For NbC (rock salt), the pressure that brings the volume per atom to 11.087 Å³ within 0.020 Å³ was sought through calculations with PBE in VASP. Runs are restricted to the settings 0, 2.5, 5, 7.5 and 10 GPa.

The first run, at 0 GPa, gave 11.439 Å³.

The result up to this point was too high. This, together with the fact that pressure lowers the volume per atom, led to 2.5 GPa being calculated next, and 11.345 Å³ was obtained.

By a linear estimate, the target is reached at about 9.4 GPa. The run at the nearest setting, 10 GPa, yielded 11.087 Å³.

This result is within the tolerance, so the search was concluded.